## A search over crystals of space group I4/mmm for a given maximum zone-centre phonon frequency without LO shift

The question here is which of 12 crystals of space group I4/mmm has a maximum zone-centre phonon frequency without LO shift of 201 cm⁻¹, within 20 cm⁻¹. The maximum zone-centre phonon frequency without LO shift is calculated with r2SCAN in the unnamed plane-wave code, one candidate at a time. We already have the mean nearest-neighbour distance of each candidate from earlier calculations. I have listed them here:

```
candidate  mean nearest-neighbour distance (Å)
Pd2Pt                                    2.765
MnCo5Ni2                                 2.497
MnCo5Pd2                                 2.599
Pt2Mo                                    2.738
TiH2                                     1.908
TaMo2                                    2.745
ZrHf2C3                                  2.318
NbAl3                                    2.711
CuAu2                                    2.674
Ba3Sn2O7                                 2.236
Y2BiO2                                   2.491
MnCo5Pt2                                 2.612
```

For crystals of space group I4/mmm, earlier results suggest that the mean nearest-neighbour distance and the maximum zone-centre phonon frequency without LO shift mostly move in opposite directions: a larger mean nearest-neighbour distance tends to mean a lower maximum zone-centre phonon frequency without LO shift. I chose the candidates with this in mind. The first candidate was MnCo5Pt2, with a maximum zone-centre phonon frequency without LO shift of 288 cm⁻¹. Since the result is above the target, I moved to a larger mean nearest-neighbour distance and took CuAu2 (2.674 Å), which gave 192 cm⁻¹. Since that is close enough to 201 cm⁻¹, this crystal is the one the search was meant to find, and the search ends after two runs.